Searching crystals that contain selenium for a target density of states near the Fermi level

Our goal is a density of states near the Fermi level of 0.323 states/eV per atom, within 0.007 states/eV per atom, among 8 crystals that contain selenium. We run vdW-DF-C09 in SIESTA on one candidate at a time. Before running these calculations, we relaxed all structures with PBE. For every candidate, the mean atomic mass is known beforehand and listed here.

```
candidate   structure  mean atomic mass (u)
LaTiSeO2       P4/mmm                    60
NbSnPb2Se6     P4/mmm                   110
GaInSe2        P4/mmm                    86
Cr2FeSe2S2       C2/m                    55
GaHgTeSe       P4/mmm                   119
GaAgTeSe       P4/mmm                    96
GaCuTeSe       P4/mmm                    85
NaGaTeSe       P4/mmm                    75
```

Within crystals that contain selenium, earlier results link the two properties. Crystals with a higher mean atomic mass mostly have a lower density of states near the Fermi level, and we pick the next candidate with this in mind. For GaCuTeSe, the first crystal we try, the result is 0.441 states/eV per atom. Too high. We pick NbSnPb2Se6, whose mean atomic mass is higher at 110 u, and obtain 0.321 states/eV per atom. With this result, the crystal we were after has been found.